# Searching crystals that contain aluminium for a chosen effective electron mass

The target is an effective electron mass of 0.20 mₑ, with a tolerance of 0.03 mₑ. There are 9 crystals that contain aluminium to choose from. We calculate them one at a time, with PBE in SIESTA. The structures used here were not relaxed with the same method. They were relaxed beforehand with r2SCAN.

Here is a table of the band gap for all candidates. The values come from earlier calculations.

```
candidate           band gap (eV)
Al5InSb5As (Cm)               0.7
La2ScAl3O9 (P-3m1)            2.1
Sc6Al3InN10 (Amm2)            0.4
AlGaS3 (Cc)                   2.3
AlIn3O6 (R-3)                 1.7
AlIn3O6 (R32)                 1.8
LuAlO3 (P6_3/mmc)             3.5
AlBiO3 (P6_3/mmc)             1.4
ScAlSi2O7 (C2)                4.5
```

The band gap is a good guide here. For crystals that contain aluminium, earlier results show that a larger band gap mostly means a larger effective electron mass. We choose candidates with this in mind. The first candidate is AlGaS3. Its effective electron mass comes out as 0.39 mₑ. The result is above what we want. We turn to AlIn3O6 (R32), which has a smaller band gap of 1.8 eV. Its calculation gives 0.20 mₑ. So this crystal matches the target of 0.20 mₑ. We can stop the search now.